Ionisation energy among sheets that contain oxygen

The aim is to identify, among 8 sheets that contain oxygen, a crystal whose ionisation energy is 4.3 eV within 0.1 eV. Calculations with PBEsol+D3(BJ) in GPAW are performed on one candidate at a time. Prior to these calculations, the structures were relaxed with PBE+D3(BJ). The table below lists the band gap of every candidate, taken from earlier calculations.

| candidate | form | band gap (eV) |
|---|---|---|
| SbPO4 | single layer | 4.284 |
| Bi2BrClO2 | 2 layers | 2.213 |
| TeO2 | 2 layers | 2.201 |
| SnO | 3 layers | 0.406 |
| Sb2Te2O | 2 layers | 0.406 |
| BiClO | 3 layers | 2.523 |
| LiIO4 | single layer | 2.700 |
| Li4I2O | 3 layers | 4.238 |

Among sheets that contain oxygen, previous calculations indicate that a larger band gap generally accompanies a higher ionisation energy. The search is directed accordingly.

The search begins with TeO2, for which the calculation gives 5.5 eV. Since the value exceeds the target, the search turns to a crystal with a smaller band gap, namely SnO (0.406 eV). The result is 4.2 eV. This crystal thus satisfies the condition of the search, which ends here.